Calculations with PBE in GPAW 26.7.0 are used to locate the biaxial strain in its plane at which the minimum direct gap of Ge2Sn2Se5S3 (single layer) equals 0.60 eV to within 0.02 eV. Crystal structures were taken from earlier PBEsol relaxations. Runs are available only at -2.4, -1.2, 0, +1.2 and +2.4 %.

At 0 %, the starting point, the result is 0.52 eV.

This is too low, and one run does not show which way to go, so a second run is made at -2.4 %. It gives 0.34 eV.

From the last two runs, a straight line places the target at roughly +1.1 %, so the nearest available setting, +1.2 %, is run next and gives 0.60 eV.

This is within the tolerance, and the search ends.